At which share of Ga replaced by In does the maximum zone-centre vibration frequency of GaN (zinc blende) come to 573.21 cm⁻¹, within 5.00 cm⁻¹? The question was answered with PET-MAD-S 1.6 calculations carried out in UPET 0.3.1. Runs are available at 0, 25, 50, 75 and 100 % and at no other settings, which means the setting in question can only be one of these.

The first run, at 50 %, gives 626.30 cm⁻¹.

As the result is too high and the direction of change is not yet known, the next run is placed at 75 %, which yields 615.81 cm⁻¹.

The result moved toward the target without reaching it, so the search goes on to 100 %, where the value is 572.03 cm⁻¹.

The result is within the tolerance of the target, which concludes the search.

Between the runs, a value of exactly 573.21 cm⁻¹ would correspond to about 99.3 %.